Among 16 crystals of two elements, we look for one whose minimum direct gap comes to 1.284 eV, allowing 0.200 eV either way. We calculate the minimum direct gap with r2SCAN in the unnamed code, one crystal at a time.

The table below lists the volume per atom of each candidate, known from earlier calculations.

| candidate | structure | volume per atom (Å³) |
|---|---|---|
| HfO2 | rutile | 12.6 |
| OsAs2 | Pnnm | 17.1 |
| TiO2 | P3_121 | 19.7 |
| Cu2O | Pn-3m | 12.8 |
| SiGe | Imm2 | 21.3 |
| FeSe2 | Pnnm | 16.4 |
| Si2Ge | C2/m | 21.0 |
| SiGe | P6_3mc | 21.3 |
| SiGe5 | P-3m1 | 22.3 |
| LaN | rock salt | 18.7 |
| AlN | NiAs type | 8.4 |
| GeC | P3m1 | 11.9 |
| SnO2 | I4_1/amd | 13.6 |
| Si3Ge | P2_1/m | 20.7 |
| Zn3P2 | Ia-3 | 18.2 |
| Nb2O5 | Pmmn | 14.0 |

Let us use what is already known about crystals of two elements. For these crystals, earlier results show that a larger volume per atom mostly comes with a smaller minimum direct gap, and this helps us decide which candidate to try.

We begin the search with SiGe5. The result is 0.562 eV. Too low, so next comes Si3Ge with a smaller volume per atom of 20.7 Å³, giving 0.492 eV. Here the rule of thumb fails: Si3Ge takes us away from the target. The volume per atom is a useful guide, but not the only thing that counts. We go on to the next step. Since the value is too low, a crystal with a smaller volume per atom is chosen next. This is Zn3P2, with 18.2 Å³, and it gives 0.622 eV. Too low. So the next pick has a smaller volume per atom. FeSe2, with 16.4 Å³, gives 1.320 eV. This matches the target of 1.284 eV, so this crystal is the one we were looking for. The search took four runs.